**Finding the biaxial strain in the (001) plane that gives BeSe (zinc blende) a chosen minimum direct gap**

The question was at which biaxial strain in the (001) plane the minimum direct gap of BeSe (zinc blende) reached 5.153 eV, within 0.007 eV. We answered it with rSCAN calculations in VASP. We could run the calculations at -2.25, -1.5, -0.75 and 0 % and at no other settings.

A first run at 0 % came out at 5.011 eV. The first run had used the setting at one end of the range. Its result was too low. Only settings on one side were left. The next was -0.75 %. It gave 5.060 eV.

A linear estimate put the target at about -2.17 %. The next run used -2.25 %, the nearest setting. Result: 5.152 eV. The result was close enough to the target of 5.153 eV. The search ended after three runs.